## Target maximum zone-centre phonon frequency without LO shift within a group of crystals of space group Pmmn

Target: a maximum zone-centre phonon frequency without LO shift of 212 cm⁻¹, within 8 cm⁻¹. Candidates: 9 crystals of space group Pmmn. Each is calculated in turn with PET-OMat-S in UPET.

The bulk modulus of each candidate is known from earlier calculations. The table lists them.

| candidate | bulk modulus (GPa) |
|---|---|
| NiPd | 178.40 |
| Ni3Ru | 187.79 |
| Cu3Ag | 123.54 |
| Li2VAlO4 | 113.02 |
| WSiGe | 185.97 |
| CuAg | 108.65 |
| Cu3Pb | 70.42 |
| Ni3Pd | 185.93 |
| NiCu2Sn | 126.06 |

Among crystals of space group Pmmn, those with a higher bulk modulus mostly have a higher maximum zone-centre phonon frequency without LO shift. The search uses this.

1. NiCu2Sn is calculated first. It gives 225 cm⁻¹.
2. The result is above the target. Cu3Ag has a lower bulk modulus (123.54 GPa) and is tried next. It gives 217 cm⁻¹.

This crystal meets the target. Done.